# What strain along [010] under uniaxial stress brings the mean nearest-neighbour distance of Ta2O5 (Pmmn) to a target value

To find the strain along [010] under uniaxial stress at which the mean nearest-neighbour distance of Ta2O5 (Pmmn) comes to 1.903 Å (within 0.001 Å), I ran PBE calculations in the unnamed code. Runs were only possible at -2.25, -1.5, -0.75 and 0 %, so the answer is limited to those points.

A first run at 0 % yields 1.912 Å. So far the result is too high, and stretching a crystal usually moves its atoms apart. That points to -0.75 %, and running it gave 1.907 Å. A straight line through the last two runs reaches the target at about -1.35 %. The nearest available setting is -1.5 %, which gives 1.903 Å. That matches 1.903 Å within tolerance, so the search is done.